Of 11 crystals that contain sulfur, one with a mean nearest-neighbour distance of 2.5388 Å, within 0.0200 Å, is sought. Each candidate is calculated in turn with PET-OMat-S in UPET. Candidates and their known mean atomic mass:

```
candidate	mean atomic mass (u)
ZrTi3S8 (Cmmm)	40.9
PtS (rock salt)	113.6
ScTlS2 (R-3m)	78.4
FeS (P4/nmm)	44.0
FeCo8S8 (Fm-3m)	46.1
GaAgHg2S4 (I-42m)	88.4
RuS2 (Pnnm)	55.1
CrGe2Se2S (Immm)	64.5
Zn3TeS2 (I-4m2)	64.6
VSnS4 (Cmmm)	49.6
Pb4Se3S (Pm-3m)	137.2
```

In earlier results for crystals that contain sulfur, the mean nearest-neighbour distance is mostly larger where the mean atomic mass is higher. This is used to select among the candidates.

First, VSnS4. Result: 2.4064 Å.

Below the target, so the choice moves to a higher mean atomic mass. Zn3TeS2 (64.6 u) gives 2.4346 Å.

A straight line through the last two results puts the target at a mean atomic mass of about 120.0 u. Nearest among those left: PtS (113.6 u), which gives 2.5285 Å.

The target is 2.5388 Å, and this crystal meets it. Total: three runs.